## Finding the thickness of a film with (11-20) faces that gives ZnInAsSe (R3m) a target band gap

The question is which thickness of a film with (11-20) faces brings the band gap of ZnInAsSe (R3m) to 2.37 eV within 0.06 eV. I calculate this with HISS in the unnamed code. Before these calculations, the structures were relaxed with HSE06. Only the settings 4.2, 8.3, 12.5 and 16.7 Å can be calculated here.

At 16.7 Å, the first result is 1.85 eV. The first run uses the setting at one end of the range and gives a value that is too low. Only settings on one side remain, so 12.5 Å comes next. It gives 2.05 eV. The last step helped but not enough, so I go on to 8.3 Å, which gives 2.33 eV. This is within the tolerance, so I stopped after three runs.